Locating the pressure at which TiSiO4 (P-3m1) attains a given minimum direct gap

The aim was to find the pressure for which TiSiO4 (P-3m1) has a minimum direct gap of 3.81 eV, to a tolerance of 0.01 eV. Calculations were carried out with r2SCAN in VASP. Runs are available at 0, 2, 4, 6 and 8 GPa and at no other settings.

The search started at 0 GPa, where the value obtained was 3.73 eV. The result at the limiting setting was too low, which left a single direction open for the search. The value obtained with 2 GPa was 3.76 eV.

From a linear estimate through the last two runs, the target should be reached at roughly 5.3 GPa. At 6 GPa, the closest accessible setting, the value was 3.81 eV. With this value inside the tolerance, the search was concluded.